Here is the search for an effective hole mass of 0.276 mₑ, within 0.020 mₑ, among 11 crystals that contain indium. The effective hole mass was calculated for one candidate at a time, with r2SCAN+D3(BJ) in the unnamed code. The table below gives the band gap for each candidate, taken from earlier calculations.

```
candidate      structure  band gap (eV)
InS                 R-3m          1.180
In2AsP               R3m          0.521
In2Se3              Pnma          1.260
GaInSeS2          Cmc2_1          1.956
In2SbBr               Cm          0.691
Al3In3SbAs3P2       P31m          1.271
Al3Ga2InP6          P31m          1.860
Ga2InP3            I-4m2          1.687
In2SeS               R3m          1.015
AlGa2In3As6           C2          0.698
LiIn2AgS4            I-4          1.780
```

For crystals that contain indium, previous results suggest that where the band gap is larger, the effective hole mass is mostly larger too. I let that guide the search.

The first candidate was AlGa2In3As6, with an effective hole mass of 0.112 mₑ. Since the result is below the target, I picked In2SeS, whose band gap is larger, at 1.015 eV. It came out at 0.282 mₑ. So this is the crystal in question, and the search ended after two runs.